We want to find, among 15 crystals of space group Cm, a crystal with an effective electron mass of 0.165 mₑ, allowing 0.020 mₑ either way. The effective electron mass is calculated for one candidate after another with r2SCAN in VASP 6.6.1.

The table below lists the band gap of each candidate, taken from earlier calculations.

| candidate | band gap (eV) |
|---|---|
| Ba4Y2ScAlSe10 | 1.94 |
| NaLiY2Te4 | 1.19 |
| Al4PN3 | 0.80 |
| Mg5CdSe4S2 | 3.09 |
| YAlO3 | 2.82 |
| Al2GaInP4 | 1.78 |
| Zn2Al3InO8 | 2.78 |
| ZnInAgTe3 | 0.53 |
| Al5GaAs3P2N | 0.42 |
| Sc3Al4GaN8 | 3.63 |
| Ag2HgSiTe2SeO | 0.60 |
| Si4SnC5 | 1.35 |
| MgCd4Te4S | 1.34 |
| GaIn5As3P3 | 0.60 |
| Si4PbC5 | 1.17 |

Earlier results tell us something helpful about crystals of space group Cm: those with a larger band gap mostly have a larger effective electron mass. We let this guide the search. We start with Mg5CdSe4S2. The calculation gives 0.231 mₑ. We are above the target, so we go to Zn2Al3InO8, whose band gap of 2.78 eV is smaller. This gives 0.321 mₑ. With Zn2Al3InO8, the search moved away from the target despite the rule of thumb. The band gap does not decide everything, and we continue. To bring the value down toward the target, we try Al2GaInP4, with a smaller band gap of 1.78 eV. The result is 0.340 mₑ. The result for Al2GaInP4 moved away from the target, against the rule of thumb. So the band gap is not all that counts, and we go on with the search. We are above the target, so we go to Al4PN3, whose band gap of 0.80 eV is smaller. This gives 0.285 mₑ. To bring the value down toward the target, we try Al5GaAs3P2N, with a smaller band gap of 0.42 eV. The result is 0.164 mₑ. This lies within the tolerance, so the search ends with this crystal.